Which share of As replaced by Sb brings Al5As4P (Imm2) to the wanted lattice parameter b

I searched for the share of As replaced by Sb at which the lattice parameter b of Al5As4P (Imm2) is 20.86 Å, give or take 0.07 Å, using PBEsol in GPAW. Runs are possible at 0, 25, 50, 75 and 100 % and at no setting in between.

The first run, at 25 %, gave 20.31 Å.

It came out too low. To find out which way to go, I ran 0 % as well and got 19.95 Å.

That went the wrong way, so I tried 50 %, on the other side. It gave 20.60 Å.

From a linear estimate through the last two runs, the target should be at about 70 %. At 75 %, the nearest available setting, the result was 20.91 Å.

This lands close enough to the target of 20.86 Å, and the search ended after four runs.

In case it helps, the table below has each of these runs, in the order they were made.

```json
[
  {"share replaced (%)": 25, "b (Å)": 20.31},
  {"share replaced (%)": 0, "b (Å)": 19.95},
  {"share replaced (%)": 50, "b (Å)": 20.60},
  {"share replaced (%)": 75, "b (Å)": 20.91}
]
```